A search among crystals of space group I-4 for a given Young's modulus

The search covers 11 crystals of space group I-4, with a Young's modulus of 45.69 GPa, within 4.00 GPa, as the aim. One candidate at a time is calculated with PET-OMat-S in UPET. Earlier calculations give the volume per atom of each candidate, as listed in the table below.

| candidate | volume per atom (Å³) |
|---|---|
| AlGa4Sb5 | 30.07 |
| InTlCu2Se4 | 25.97 |
| MnAlCdAgO4 | 14.19 |
| AlGa4As5 | 23.76 |
| Si9Sn | 21.63 |
| ZrGe5Pb4 | 32.82 |
| Na2AlGaS4 | 23.41 |
| Ca2WMoO8 | 13.51 |
| Si5PbN8 | 10.93 |
| LiPbBO4 | 12.17 |
| AlGa4P5 | 20.87 |

In crystals of space group I-4, as earlier results show, the Young's modulus mostly falls as the volume per atom rises, being lower where the volume per atom is larger, and the choice follows this.

The search starts with Si9Sn, which gives 131.73 GPa.

Since the result is too high, AlGa4Sb5 is taken next, with its larger volume per atom of 30.07 Å³. It gives 74.25 GPa.

Too high. Moving to a larger volume per atom, the next candidate is ZrGe5Pb4 (32.82 Å³), which gives 15.12 GPa.

After three runs, the search closes without a match. The guiding rule and the data gathered point to a volume per atom between 30.07 Å³ and 32.82 Å³, but none of the remaining candidates lies there. The nearest value obtained was that of AlGa4Sb5, at 74.25 GPa.